The minimum direct gap of AlH3 (R-3c) as a function of thickness of a film with (11-20) faces

We searched for the thickness of a film with (11-20) faces that brought the minimum direct gap of AlH3 (R-3c) to 3.87 eV, to within 0.04 eV, using HSE06 calculations in VASP 6.6.1. Before these calculations, the crystal structures had been relaxed with PBEsol. Only a fixed set of settings was available for the simulations: 4.4, 6.6, 8.8 and 11 Å.

The initial run was made at 11 Å and gave 3.54 eV. The first run had used the setting at one end of the range, and its value came out too low. That left only settings on one side, so the next run used 8.8 Å, which gave 3.69 eV. Since the last step had not gone far enough, a run at 4.4 Å followed. It gave 4.30 eV. The results at 4.4 Å and 8.8 Å fell on either side of the target, so the search moved to 6.6 Å, which gave 3.89 eV. This matched 3.87 eV closely enough, and the search was complete.